For Ni2SiGe (Pmn2_1), the aim is to find the biaxial strain in the (010) plane at which the density comes to 6.90 g/cm³, within 0.01 g/cm³, using PBE calculations in GPAW. Within this work, runs are possible at -2, -1, 0, +1 and +2 % and at no other settings.

At 0 %, the first run yields 6.98 g/cm³. It is known that stretching a crystal usually lowers its density. With the present value too high, the next run therefore uses +1 %, which yields 6.90 g/cm³. The tolerance is satisfied at this point, which concludes the search.